Question: at which share of Sn replaced by Pb does the lattice parameter a of SnSe (rock salt) reach 6.10 Å, within 0.01 Å? Calculations with PBEsol in the unnamed plane-wave code are used to answer it. The settings at which a run can be performed are 0, 25, 50, 75 and 100 %, and no intermediate values are available.

A first calculation at 75 % gives 6.07 Å. Too low. A second run at 25 % is needed to see which way the value moves. It gives 5.99 Å. By a linear estimate through the last two points, the target lies at about 94 %. The next run uses 100 % and yields 6.10 Å. Result 6.10 Å at 100 % satisfies the target. The search ends after three runs.